Picking a candidate from crystals of space group P2/m that contain molybdenum by bulk modulus

The question is which of 13 crystals of space group P2/m that contain molybdenum has a bulk modulus of 188.11 GPa, within 5.00 GPa. We calculate the bulk modulus one candidate at a time with PET-MAD-S 1.6 in UPET.

We already have the volume per atom of every candidate from earlier calculations. The table sums it up.

| candidate | volume per atom (Å³) |
|---|---|
| VMo3N4 | 9.7 |
| HfTiMo2N4 | 10.4 |
| TaNbMo2 | 16.8 |
| TaMo3N4 | 10.2 |
| NbMo3N4 | 10.2 |
| ZrTi2MoC4 | 10.9 |
| W3Mo5 | 15.9 |
| Ta2Mo2CN | 12.9 |
| TaRe2Mo | 15.6 |
| ZrNbMo2 | 17.7 |
| Ta2WMoCN | 12.9 |
| ZrHfMo2N4 | 11.1 |
| ScVMo2 | 16.2 |

Earlier work on crystals of space group P2/m that contain molybdenum gives a useful rule of thumb: larger volume per atom, mostly lower bulk modulus. That is what steers the next pick.

1. Starting with Ta2WMoCN, we get a bulk modulus of 271.55 GPa.
2. Too high. Next is ZrNbMo2, whose volume per atom is larger at 17.7 Å³, and it gives 146.03 GPa.
3. A straight line through the last two results puts the target at a volume per atom of about 16.1 Å³. Of the crystals left, ScVMo2 comes nearest, at 16.2 Å³, and it gives 163.38 GPa.
4. Below target, so on to TaRe2Mo, where the volume per atom is smaller (15.6 Å³). It gives 207.28 GPa.
5. Linear estimate from the last two results: a volume per atom of about 15.9 Å³. Among the candidates left, W3Mo5 is closest (15.9 Å³) and gives 204.07 GPa.

No hit this time. With a target of 188.11 GPa and the rule we searched by, the volume per atom we need lies between 15.9 Å³ and 16.2 Å³, and none of the untried candidates falls inside it. This is after five runs. The closest value on record is W3Mo5's, 204.07 GPa.